**Search among crystals that contain tantalum for a specified Young's modulus**

Among 16 crystals that contain tantalum, a crystal with a Young's modulus of 262.3 GPa ± 9.0 GPa is sought. Candidates are calculated one after another using UPET at the PET-MAD-S 1.6 level.

Values of formation energy from earlier calculations are given for all candidates in the following table.

| candidate | structure | formation energy (eV/atom) |
|---|---|---|
| HfTa2C3 | Cmmm | -0.87 |
| Ta5MoC6 | P-3m1 | -0.60 |
| Ta4Al3 | P6/mmm | -0.31 |
| Zr3Ta5Si8 | Pm | -0.67 |
| Ta4RuOs3 | C2 | -0.28 |
| Ti2TaNbN4 | Cmmm | -1.55 |
| Ta2Mo2Si7Ge | P4mm | -0.38 |
| Ti3Ta2NbC6 | P3m1 | -0.91 |
| TaRe3Te4S4 | R3m | -0.58 |
| TaN | P-62m | -1.30 |
| TaW3 | Cmmm | -0.04 |
| Hf3TaC4 | P4/mmm | -1.04 |
| TaAlRu2 | Heusler | -0.83 |
| TaWMoN3 | Amm2 | -0.65 |
| TaNb4C5 | Amm2 | -0.34 |
| TaNbAsN | Cm | -0.81 |

In earlier results for crystals that contain tantalum, the formation energy and the Young's modulus mostly move in opposite directions: a higher formation energy goes with a lower Young's modulus. This trend is used in selecting the next candidate.

A first calculation for TaNbAsN gave a Young's modulus of 351.3 GPa. Since the value was above the target, Ta2Mo2Si7Ge was tried next, with a higher formation energy of -0.38 eV/atom. The result was 360.4 GPa. The result for Ta2Mo2Si7Ge moved away from the target, contrary to the rule of thumb, so the formation energy is evidently not the only factor. The search continues. As the last result is too high, TaW3, with a higher formation energy (-0.04 eV/atom), was calculated next and gave 262.4 GPa. This is within the tolerance of the target, so this crystal is the one sought, and the search was ended after three runs.